This part of the data set asks which of 12 sheets that contain germanium has a band gap of 1.1 eV, within 0.1 eV. The band gap is calculated for one candidate at a time with r2SCAN in the unnamed code.

For each candidate, the mean nearest-neighbour distance is already known from previous calculations. These values are listed below.

```
candidate     mean nearest-neighbour distance (Å)
MgGe3Sn2O6                                  2.046
GeTeSe                                      2.650
PtGe2Se3S3                                  2.428
MgGeSn4O6                                   2.071
InGeSbTe4                                   2.929
Ge4Te3Se4S                                  2.553
MgGe5O6                                     2.002
Ge2BrN                                      2.153
Ge3BiSb5Te12                                2.979
GePbS2                                      2.492
MgGeSe3                                     2.587
CaGeSe3                                     2.717
```

Within sheets that contain germanium, previous results show an opposite trend between the two properties: as the mean nearest-neighbour distance increases, the band gap mostly decreases. The next candidate is chosen with this in mind.

For the first candidate, InGeSbTe4, the calculation gives 0.0 eV. The last result is too low, so a crystal with a smaller mean nearest-neighbour distance is next: GeTeSe, whose mean nearest-neighbour distance is 2.650 Å. It gives 0.0 eV. Too low, so the next choice is PtGe2Se3S3, whose mean nearest-neighbour distance is smaller (2.428 Å). The result is 0.8 eV. That is below the target. The next candidate therefore has a smaller mean nearest-neighbour distance: Ge2BrN, at 2.153 Å, which gives 1.1 eV. This is the crystal that was looked for, found after four runs.